**Screening crystals of space group C2 for a target formation energy**

The aim is to find, among 8 crystals of space group C2, a crystal whose formation energy is -0.5914 eV/atom to within 0.0200 eV/atom. Candidates are calculated one after another using r2SCAN+SOC in the unnamed plane-wave code.

Known values of mean atomic mass for the candidates are listed in the following table.

\begin{tabular}{lr}
\hline
candidate & mean atomic mass (u) \\
\hline
ZnHg2Te3 & 142 \\
Li2ZnSiSe2S2 & 41 \\
ZnAu2SiSe2S2 & 89 \\
Cu3Au2Sn & 117 \\
MgZnSi2Sb2As2 & 67 \\
ZnCu2SiSe2S2 & 55 \\
Cd2SiGeAs2P2 & 67 \\
ZnAg2SiSe2S2 & 66 \\
\hline
\end{tabular}

Previous calculations on crystals of space group C2 show that a higher formation energy is mostly found together with a higher mean atomic mass. The next candidate is chosen with this in mind.

The first result, for ZnHg2Te3, is -0.2579 eV/atom. Being too high, the last result points to a lower mean atomic mass. Cu3Au2Sn, with 117 u, is calculated next and gives 0.0083 eV/atom. The value for Cu3Au2Sn runs counter to the rule of thumb, moving away from the target. Mean atomic mass is therefore not the sole guide, and further candidates are considered. Since the value exceeds the target, the next candidate has a lower mean atomic mass. This is ZnCu2SiSe2S2 (55 u), which yields -0.5838 eV/atom. Since the value is sufficiently close to the target of -0.5914 eV/atom, this is the crystal that was being looked for. The search required three runs.